The aim is to find, among 9 crystals that contain titanium, one with a minimum direct gap of 1.970 eV, within 0.030 eV. Candidates are calculated one by one with TPSS in VASP. The crystal structures had been relaxed beforehand with LDA. The following table gives the known mean atomic mass of every candidate.

| candidate | mean atomic mass (u) |
|---|---|
| Sr2TiSnO6 (P4mm) | 44 |
| ZrTiPb2O6 (Pmm2) | 65 |
| TiSnPb2O6 (Pmm2) | 68 |
| BaSrTi2O6 (Fm-3m) | 42 |
| Sr2ZrTiO6 (P4/mmm) | 41 |
| Zr2TiO6 (Immm) | 36 |
| ZrTi3O8 (P2/m) | 30 |
| Li2TiMoO6 (R-3) | 25 |
| HfTiPb2O6 (Pmm2) | 74 |

Trend from earlier results, limited to crystals that contain titanium: higher mean atomic mass, mostly larger minimum direct gap. Candidates are picked accordingly. Starting with ZrTiPb2O6 gives a minimum direct gap of 2.309 eV. This is too high, so the next candidate has a lower mean atomic mass: Sr2TiSnO6, with 44 u. It gives 3.454 eV. Against expectation, Sr2TiSnO6 moved the result away from the target. The mean atomic mass is a rough guide only. To bring the value down, Li2TiMoO6 is taken next, with a lower mean atomic mass of 25 u. It gives 1.997 eV. This crystal meets the criterion, so no further candidates are checked.